Searching among crystals that contain tantalum for a crystal with a prescribed density of states near the Fermi level

Which of 14 crystals that contain tantalum has a density of states near the Fermi level of 0.19 states/eV per atom, to within 0.03 states/eV per atom? To answer this, the density of states near the Fermi level is calculated candidate by candidate with PBE, using VASP. To guide the search, we use the mean atomic mass, which is known for each candidate and is shown below.

```
candidate,structure,mean atomic mass (u)
Hf2TaVSi4,Pmmm,88
TiTaNb2N4,R3m,59
TaIr,P4/mmm,187
TaCuS2,P6_3mc,77
TaBiC2,P3m1,103
Ta2W,P-3m1,182
ZrTa2N3,P-3m1,83
TaPdGe,P-62m,120
TaNbC2,Imm2,74
TiTaSi4,F222,57
HfTa4NbC4,C2/m,104
TaSi3Ge2C2,Pm,54
TaCrN2,P-6m2,65
Ta3NbRu4,I4/mmm,130
```

In earlier results for crystals that contain tantalum, those with a higher mean atomic mass have mostly shown a higher density of states near the Fermi level too, and the selection of candidates relies on this.

The first candidate is ZrTa2N3, for which the density of states near the Fermi level comes out as 0.38 states/eV per atom.

To bring the value down toward the target, a crystal with a lower mean atomic mass is chosen next: TaSi3Ge2C2, at 54 u, which gives 0.18 states/eV per atom.

This crystal thus meets the target within the tolerance, which concludes the search after two runs.